Finding the share of Na replaced by Li that gives NaH (rock salt) a chosen density

We want to know at which share of Na replaced by Li the density of NaH (rock salt) comes to 1.336 g/cm³, allowing a deviation of 0.030 g/cm³. Calculations with r2SCAN in the unnamed code give the answer. Keep in mind that the settings are fixed in advance. Only 0, 25, 50, 75 and 100 % can be used.

A first calculation at 75 % yields 1.018 g/cm³. This is too low, and a single run does not show which way to go. So a second run is made at 50 %. It gives 1.181 g/cm³. From the last two runs, a linear estimate gives about 26 %. The run at 25 %, the nearest setting available, yields 1.323 g/cm³. This is within the tolerance, so the search ends after three runs.